Finding the pressure that sets the lattice parameter c of Al2InAs2P (I-4m2)

At which pressure does the lattice parameter c of Al2InAs2P (I-4m2) reach 16.85 Å, within 0.01 Å? We answer this with GFN1-xTB calculations in tblite. The search is limited to 0, 0.5, 1 and 2 GPa. Runs at other settings are not possible.

A first calculation at 0 GPa returns 16.90 Å.

The value so far is too high. Since pressure usually shortens the lattice parameters, the next setting is 0.5 GPa. It gives 16.85 Å. The result meets the tolerance. We stop here.